## SiC (wurtzite): reaching a target minimum direct gap by varying the biaxial strain in the (0001) plane

Target: a minimum direct gap of 4.642 eV for SiC (wurtzite), within 0.030 eV. The biaxial strain in the (0001) plane is varied. Runs use HSE06@PBE in GPAW. Geometries were not relaxed here. They were taken from a relaxation with PBEsol. Runs are available only at -1.5, 0, +1.5 and +3 %.

The search starts at 0 %. The result is 5.075 eV.
Too high. A second run at +1.5 % shows which way to go. It gives 4.858 eV.
A straight line through the two latest runs meets the target at about +3.0 %. At +3 %, the nearest setting, the run gives 4.633 eV.
That is close enough to 4.642 eV. Search done after three runs.